Which of 10 single layers that contain selenium has an electron affinity of 4.5 eV, within 0.1 eV? This is found by calculations with PBE in GPAW, one candidate at a time. The band gap of each candidate is known from earlier calculations. The values are listed below.

```
candidate	band gap (eV)
Mg2SnTeSe6	1.0
PtSnSe3S	0.8
Zr2TeSe3	0.3
As4SeS5	2.2
Ga4SeS5	2.1
SiGeSn2Se4S4	0.5
CrPSe4	0.2
Y2Se3	2.1
ZrHf3Se6S2	0.6
Zr2TeSeS2	0.0
```

Earlier results for single layers that contain selenium show that those with a larger band gap mostly have a smaller electron affinity. This is used to guide the choice.

The first choice is CrPSe4, with a result of 5.0 eV.

This is too high. So a crystal with a larger band gap is taken next: Mg2SnTeSe6, with 1.0 eV. It gives 4.6 eV.

With this crystal, the search is complete after two runs.